# Search over share of Ba replaced by Sr for a chosen Poisson's ratio of BaS (rock salt)

Goal: a Poisson's ratio of 0.243 for BaS (rock salt), within 0.002, by adjusting the share of Ba replaced by Sr. All runs use PBEsol in VASP. Only the following settings can be used for a run: 0, 25, 75 and 100 %.

My first run is at 0 % and gives 0.266. Because the first run, at the end of the range, gave a value that was too high, I could only move in one direction. I chose 25 % and obtained 0.259.

A linear estimate from the last two runs puts the target near 82 %, so I run at 75 %, the closest setting available. It gives 0.243. The search is complete after three runs, as the result falls within the tolerance.